## Finding the pressure that gives Zr4HfO10 (Immm) a chosen lattice parameter b

Here we want to know what pressure brings the lattice parameter b of Zr4HfO10 (Immm) to 5.0435 Å, within a tolerance of 0.0040 Å. Each step is a calculation with PBEsol using the unnamed code. Before you choose, check which settings are available. The calculations exist only for 0, 3, 6 and 12 GPa.

Starting at 0 GPa, the result is 5.0600 Å. So far the value is too high. Since pressure usually shortens the lattice parameters, the next setting should lie on the side this points to, so we try 6 GPa. It gives 5.0225 Å.

From the last two runs, a linear estimate puts the target at roughly 2.6 GPa. We take 3 GPa, the nearest available setting, and obtain 5.0408 Å. Since this lies within the tolerance, no further runs are needed.

For reference, here are all the runs from this walkthrough, listed in the order they were carried out.

| pressure (GPa) | b (Å) |
|---|---|
| 0 | 5.0600 |
| 6 | 5.0225 |
| 3 | 5.0408 |